Density of AlGa3As2P2 (Amm2) as a function of strain along [010] under uniaxial stress

For AlGa3As2P2 (Amm2), the strain along [010] under uniaxial stress is varied until the density reaches 4.38 g/cm³, within 0.01 g/cm³. Each value comes from PET-OMat-S+D3(BJ) in UPET. Runs are restricted to -2.4, -1.2, 0, +1.2 and +2.4 %, and no other settings can be requested.

At 0 %, the calculation gives 4.33 g/cm³. The current result is too low, and stretching a crystal usually lowers its density. The search therefore moves to -2.4 % and obtains 4.38 g/cm³. The result lies within the tolerance, and the search ends after two runs.